Goal: find the biaxial strain in the (0001) plane that brings the density of Zr2Hf2CN2 (R3m) to 9.66 g/cm³, give or take 0.01 g/cm³. Method: SevenNet-l3i5, code: SevenNet 0.13.0. Calculations can be done at -0.75, 0, +0.75 and +1.5 %, and at no other setting.

Starting point: 0 %, which gives 9.75 g/cm³. Our last value was too high, and since stretching a crystal usually lowers its density, we know where to look next. The run at +0.75 % gives 9.66 g/cm³. That meets the target of 9.66 g/cm³ within the tolerance, so no further runs are needed.